The target is a band gap of 0.24 eV, within 0.03 eV, among 8 crystals of space group P3m1 that contain sulfur. Calculations with PBE+D3(BJ) in Quantum ESPRESSO 7.5 were done for one candidate at a time.

Values of the formation energy from earlier calculations are available for all the candidates and are listed in the table.

```
candidate    formation energy (eV/atom)
In2SeS                          -0.5242
Al8Se7S                         -0.6825
Ga8Se7S                         -0.5755
Ga8Te2Se3S3                     -0.5188
GaTlS2                          -0.4089
Al8Te2Se3S3                     -0.6156
Ga3InSe3S                       -0.5523
Ga2SeS                          -0.6351
```

Previous results indicate that, for crystals of space group P3m1 that contain sulfur, those with a higher formation energy tend to have a smaller band gap. I used this to select the candidates.

First, In2SeS was calculated, and the result is 0.48 eV.

Since the result is too high, I moved to Ga8Te2Se3S3, whose formation energy is higher at -0.5188 eV/atom, and this gives 0.25 eV.

As this falls within the tolerance, this crystal is the one sought, and no further crystals were examined.